Elemental crystals: identification of a crystal with a specified elastic constant C44

Calculations with r2SCAN+rVV10 in VASP 6.6.1 were performed for one candidate at a time, to identify which of 11 elemental crystals has an elastic constant C44 of 595 GPa within 10 GPa. Values of the volume per atom from earlier calculations are collected below for all candidates.

| candidate | structure | volume per atom (Å³) |
|---|---|---|
| C | diamond | 5.640 |
| Ti | fcc | 17.223 |
| Pb | diamond | 40.903 |
| In | bcc | 26.113 |
| Os | hcp | 13.996 |
| Ir | fcc | 14.222 |
| Mg | I4/mmm | 22.285 |
| Si | diamond | 20.028 |
| Ni | fcc | 10.447 |
| Sn | diamond | 34.904 |
| Au | I4/mmm | 17.528 |

Within elemental crystals, earlier results link a larger volume per atom to a lower elastic constant C44 in most cases. The candidates were chosen on this basis.

The search starts with Ir, which gives 284 GPa.

Since the value falls short of the target, C was taken next because of its smaller volume per atom of 5.640 Å³. The result is 591 GPa.

With this result within the tolerance, the search is complete. It required two runs.